Target: a band gap of 1.807 eV for Zn4SeS3 (Amm2), to within 0.040 eV, by varying the share of Zn replaced by Mg. Calculations were done with PW91 in GPAW. All structures were relaxed with PBE before these calculations. The settings open to us are limited to 0, 25, 50 and 75 %.

At 0 % the result is 1.574 eV. Starting from an extreme setting gave a value below the target. That leaves only the settings on one side, and 50 % comes next, at 2.074 eV.

From the last two runs, a linear estimate gives roughly 23 %. The run at 25 %, the closest available, yields 1.787 eV. Close enough to 1.807 eV, so the search is complete.